Screening crystals that contain oxygen for a target transverse speed of sound

Using MACE-MPA-0 in MACE, we calculate the transverse speed of sound of 11 crystals that contain oxygen one by one until we find a transverse speed of sound of 2.028 km/s within 0.090 km/s.

The mean atomic mass is already known for every candidate and is listed below.

| candidate | structure | mean atomic mass (u) |
|---|---|---|
| KLaTi2O6 | P4/mmm | 36.97 |
| CaNbVO6 | P-1 | 31.10 |
| MnCd3O4 | P4/mmm | 57.02 |
| MnAlIn2O6 | P-6m2 | 40.76 |
| Cd2SiGeO6 | R3 | 42.15 |
| ZnO | zinc blende | 40.69 |
| Li4Ta3NbO12 | R3 | 42.78 |
| AlAu2BiO4 | P-3m1 | 86.74 |
| ScIn3Cu4O8 | C2/m | 48.22 |
| K2SrSb2O7 | I4/mmm | 43.44 |
| Sc3AlO | Pm-3m | 35.57 |

Earlier results for crystals that contain oxygen show that those with a higher mean atomic mass mostly have a lower transverse speed of sound. We use this to decide which candidate to try next.

1. We start with CaNbVO6 and obtain 3.462 km/s.
2. The value exceeds the target, so MnCd3O4, with a higher mean atomic mass of 57.02 u, comes next and gives 2.535 km/s.
3. The value exceeds the target. Next is AlAu2BiO4, with a higher mean atomic mass, namely 86.74 u. The calculation gives 1.605 km/s.

At this point the search has to stop. We were aiming for 2.028 km/s, and the rule we followed, together with what the calculations gave, narrows the mean atomic mass to between 57.02 u and 86.74 u. No untried candidate sits in that interval. Of all three runs, the one for AlAu2BiO4 came nearest, at 1.605 km/s.